At which biaxial strain in the (0001) plane does SrMg2N2 (P-3m1) have a density of 3.86 g/cm³, to within 0.01 g/cm³? Calculations with LDA in VASP are used to answer this. At present, the calculations can be carried out at -0.8, 0, +0.8 and +1.6 % only.

A first run at 0 % comes out at 3.95 g/cm³. So far the result is too high. It is known that stretching a crystal usually lowers its density. Following this, the search moves to +1.6 % and obtains 3.86 g/cm³. Here the result falls within the tolerance around the target 3.86 g/cm³, and the search ends.